UPET calculations with PET-MAD-S 1.6 guide the search. The target is a density of 8.185 g/cm³ for TaNbSe3 (P2_1/m), within 0.030 g/cm³. We vary the pressure. The runs exist for 0, 2, 4 and 6 GPa, and for no other settings.

At 2 GPa the calculation gives 8.413 g/cm³. Physics points the way here: pressure raises the density. With the value too high, we pick 0 GPa. The result is 8.197 g/cm³. This is close enough. We end the search here.